This search goes through 14 crystals of four elements until one reaches an effective hole mass of 0.77 mₑ within 0.05 mₑ. Calculations use PBEsol in SIESTA 5.4.2, one candidate at a time. The geometries used here were relaxed with r2SCAN in a separate step. Earlier calculations give the following values of band gap for the candidates.

```
candidate,structure,band gap (eV)
Ba2HgB2O6,R-3m,1.84
Al2Ga4As3P3,P3m1,1.05
KLaZr2O6,I-42m,3.55
Al2GaIn3N6,Cm,0.98
Y2ScInN4,P4mm,0.34
LiLaTi2O6,I-42m,2.05
BaZrAl2O6,P4/mmm,1.65
Sr2ScTaO6,P4/mmm,1.27
AlGaIn4N6,Cm,0.70
MgPbSeS,P-6m2,0.78
MgZnCd2Te4,Pm,1.03
AlGa3TlP5,R3m,0.61
Al6Sb2As3P,Pm,0.69
Ba2YScSe5,Cmc2_1,1.51
```

Among crystals of four elements, a larger band gap has mostly gone with a larger effective hole mass in earlier results. The search uses this to pick candidates. We start with MgPbSeS. Its effective hole mass comes out as 0.29 mₑ. Too low. The next candidate, Ba2YScSe5, has a larger band gap of 1.51 eV and gives 0.46 mₑ. Below the target, so the search turns to a larger band gap. Ba2HgB2O6, at 1.84 eV, yields 1.39 mₑ. From a linear estimate, the target lies at a band gap of about 1.62 eV. Among the candidates left, BaZrAl2O6 is closest with 1.65 eV, giving 0.79 mₑ. This crystal matches the target of 0.77 mₑ, and the search ends after four runs.